# Finding the biaxial strain in the (100) plane that gives Si2GeO6 (C222) a chosen in-plane stress

We want the in-plane stress of Si2GeO6 (C222) to come to 1.58 GPa, within 0.30 GPa, and ask which biaxial strain in the (100) plane achieves this. The answer comes from PBEsol calculations in GPAW. Only the settings -2, -1, +1 and +2 % are open to calculation, and no values in between can be tried.

At −1 %, the starting point, the result is −1.59 GPa. So far the value is too low. Physics gives a clear hint here: more stretching needs more tensile stress. Following that hint, we move to +1 % and obtain 1.60 GPa. This result lies within the tolerance, which completes the search.